Calculations with PET-OMAD-S in UPET are used to find at which share of Se replaced by Te the lattice parameter b of As2Se3 (single layer) comes to 12.348 Å, within 0.070 Å. The available settings are 0, 16.7, 50 and 100 %. No other settings can be run.

The first run, at 16.7 %, gives 12.161 Å. The value is below the target. To find the direction, we run at 100 % and get 13.049 Å. A straight line through the last two runs reaches the target at about 34 %. The nearest available setting is 50 %. It gives 12.527 Å. Between 16.7 % and 50 % there is no further setting to try. Their results enclose 12.348 Å, yet neither is within the tolerance. The closer one is 50 %, at 12.527 Å. A linear estimate places the target near 34 %.

The table below lists all runs in the order they were made.

```
share replaced (%)   b (Å)
16.7                12.161
100                 13.049
50                  12.527
```